For CdZnS2 (P-4m2), the share of S replaced by Se giving a band gap of 2.23 eV, within 0.05 eV, was sought. The runs used GLLB-SC in GPAW 26.7.0. The geometries used here came from an earlier relaxation with PBEsol. Runs were available for 0, 25, 50, 75 and 100 %, and only for these.

A first run was made at 0 %. It gave 2.81 eV. The value from the first run was too high. That run had used an extreme setting, so all remaining settings lay on one side of it, and 50 % came next, giving 2.25 eV. This lay close enough to 2.23 eV, and the search was ended after two runs.